## Which of the crystals that contain tin has the wanted mean nearest-neighbour distance

Which of 11 crystals that contain tin has a mean nearest-neighbour distance of 1.852 Å, within 0.030 Å? We calculate the mean nearest-neighbour distance one candidate at a time with AM05 in SIESTA 5.4.2.

For each candidate, the mean atomic mass is already known:

```
candidate	mean atomic mass (u)
Ag2AuSn (P-6m2)	133
SnSiO4 (Cmmm)	35
TiSnPb2O6 (I4mm)	68
TiSnPb2O6 (Fm-3m)	68
VSn3O8 (Immm)	45
SiGeSn2O8 (Pmmm)	39
SiGeSn2O8 (P-4m2)	39
Si8GeSn6C (Cm)	64
Si6Ge3SnC4 (R3m)	40
Cs2GeSnCl6 (Pm)	67
VGeSn (Fdd2)	81
```

We let earlier results guide the choice: for crystals that contain tin, the mean nearest-neighbour distance is mostly larger where the mean atomic mass is higher.

We start with Cs2GeSnCl6, which gives 2.667 Å.

That is too high, so we take a crystal with a lower mean atomic mass: SnSiO4, with 35 u. It gives 1.848 Å.

The result satisfies the target 1.852 Å, so the search ends here. It takes two runs.